Calculations with PBEsol in the unnamed plane-wave code were used to find, among 11 films that contain oxygen, one whose electron affinity is 5.239 eV, within 0.100 eV. One candidate was calculated at a time.

Earlier calculations have already provided the band gap of every candidate. These values are listed here:

| candidate | crystal structure | film | band gap (eV) |
|---|---|---|---|
| Rb3Sr3Se2C3O7F3(11-20) | – | 8 Å, Se at the surface | 2.8 |
| ZnCd2HgO4(11-20) | P3m1 | 6.9 Å | 0.8 |
| RbBrO3(11-20) | R3m | 9.2 Å | 4.2 |
| HfSnO4(100) | Cmmm | 6.8 Å | 1.8 |
| MgZnO2(010) | Pmc2_1 | 5.6 Å | 2.1 |
| Mg2Zn2Se3O(11-20) | – | 8 Å, O at the surface | 1.7 |
| Ca2SnO4(100) | Pbam | 8.6 Å | 1.8 |
| Mg5Zn2O7(110) | – | 10 Å, Zn at the surface | 1.2 |
| TiGeO4(100) | Cmmm | 9.6 Å | 1.1 |
| ZrO2(100) | P4_2/nmc | 9.0 Å | 3.0 |
| Ba2SnPbO6(100) | I4/m | 11.8 Å | 0.3 |

For films that contain oxygen, a larger band gap has been found in earlier results to go mostly with a smaller electron affinity. The choice was guided by this.

1. The first candidate taken was Mg5Zn2O7(110), and its electron affinity came out as 4.535 eV.
2. To bring the result up, ZnCd2HgO4(11-20) was taken next, as its band gap of 0.8 eV is smaller. It gave 5.009 eV.
3. A straight line through the last two results puts the target at a band gap of about 0.6 eV. Of the candidates left, Ba2SnPbO6(100) comes nearest (0.3 eV), and it gave 5.682 eV.

No crystal meeting the criteria was identified in three runs. A band gap in the range 0.3 eV to 0.8 eV is indicated by the results and by the rule used for the search, but no candidate that has not yet been tried lies in that range. The best result, 5.009 eV, was obtained for ZnCd2HgO4(11-20).